We searched 11 crystals of space group R32 that contain oxygen for one with a lattice parameter a of 5.6484 Å, within 0.0300 Å, computing the lattice parameter a of each candidate in turn with PBE in the unnamed plane-wave code. The candidates and their known mean atomic mass are as follows.

```
candidate,mean atomic mass (u)
TiAl2BiO6,40.7
YScAl2O6,28.4
TaInO3,68.8
YScO3,36.4
ScInO3,41.6
AlGaO3,28.9
GeSnO3,47.9
NbInO3,51.1
RbLiTa2O6,55.0
SrGeO3,41.6
VInO3,42.8
```

In earlier results for crystals of space group R32 that contain oxygen, the lattice parameter a was mostly larger where the mean atomic mass was higher. The search uses this as a guide.

Starting with YScAl2O6, we obtain 5.2351 Å.

Since the result is too low, we chose ScInO3, whose mean atomic mass is higher at 41.6 u, and obtained 5.4572 Å.

Joining the last two results by a straight line suggests a mean atomic mass of roughly 53.0 u. The closest remaining candidate is NbInO3, at 51.1 u, which yields 6.0235 Å.

The last two results, taken on a straight line, call for a mean atomic mass near 44.8 u, and the best match remaining, VInO3 with 42.8 u, gives 5.3635 Å.

A linear estimate from the last two results points to a mean atomic mass of about 46.4 u. Among those left, GeSnO3 (47.9 u) is closest, with a result of 5.6340 Å.

With this the target of 5.6484 Å is met within the tolerance, and this crystal is the answer.